On the pressure at which AlN (wurtzite) attains a set mean nearest-neighbour distance

Target: a mean nearest-neighbour distance of 1.8864 Å for AlN (wurtzite), within 0.0010 Å, reached by adjusting the pressure. Each run is an MEAM calculation in LAMMPS. Runs are restricted to the settings 0, 2.5, 5 and 10 GPa.

At 10 GPa, the first result is 1.8688 Å. The value so far is too low. Since pressure usually brings the atoms closer together, 2.5 GPa was run next. It gave 1.8865 Å. The target of 1.8864 Å is met within the tolerance. The search is complete after two runs.